**Which of the crystals of space group F-43m has the density we want**

Among 11 crystals of space group F-43m, which one has a density of 4.4 g/cm³, within 0.2 g/cm³? We calculate the density one candidate at a time with SevenNet-0 in SevenNet 0.13.0. We already know the mean atomic mass of all the candidates:

\begin{tabular}{lr}
\hline
candidate & mean atomic mass (u) \\
\hline
SrMgHfTiO6 & 43.43 \\
KBaZrNbO6 & 45.66 \\
TiNbCo4 & 62.75 \\
Ti4MnFeO8 & 30.73 \\
AlCu2Ag & 65.49 \\
ScHfCo4 & 76.53 \\
Lu4CdPt & 167.90 \\
BaCdFeH6 & 34.63 \\
BaCaZrTiO6 & 41.25 \\
HfRu5 & 113.97 \\
KSrZrBiO6 & 52.29 \\
\hline
\end{tabular}

Among earlier results for crystals of space group F-43m, those with a higher mean atomic mass mostly have a higher density, so that is what guides the choice here.

We start with KSrZrBiO6, and its density comes out as 5.8 g/cm³. The result is too high, so a crystal with a lower mean atomic mass comes next: BaCdFeH6, with a mean atomic mass of 34.63 u. It gives 5.2 g/cm³. The value lies above the target. A crystal with a lower mean atomic mass should help, so Ti4MnFeO8 (30.73 u) is next, giving 4.5 g/cm³. With that result, close to 4.4 g/cm³, this crystal is the one the search was looking for.